Using PBE in VASP, we searched for the strain along [100] under uniaxial stress at which the transverse strain of GaInAs2 (Cm) equalled −0.3 % within 0.1 %. Calculations were limited to the settings -2.4, -1.2, +1.2 and +2.4 %.

The first run, at −1.2 %, gave 0.3 %.

Given a value that was too high, and given that a crystal that is stretched in one direction usually shrinks across it, the search moved to +2.4 %. The calculation returned −0.6 %.

According to a straight line through the two latest points, the target lay near +1.2 %. A run at +1.2 %, as close to this as possible, gave −0.3 %.

The result was close enough to −0.3 %, within the tolerance, and the search stopped here.